### Reaching a chosen density in Mo2SeS3 (P3m1) by adjusting the strain along [0001] under uniaxial stress

The target is a density of 5.712 g/cm³ (within 0.008 g/cm³) for Mo2SeS3 (P3m1). Calculations with vdW-DF-cx in SIESTA 5.4.2 locate the required strain along [0001] under uniaxial stress. The accessible settings are limited to -3, -2, -1 and 0 %.

A first calculation at 0 % returns 5.556 g/cm³. Physical reasoning sets the next step: stretching a crystal usually lowers its density. As the value is too low, the search continues at −1 % and obtains 5.605 g/cm³. From a straight line through the two latest results, the target lies near −3.2 %. We use −3 %, the closest setting, and obtain 5.707 g/cm³. Agreement with the target of 5.712 g/cm³ is within the tolerance, which concludes the search after three runs.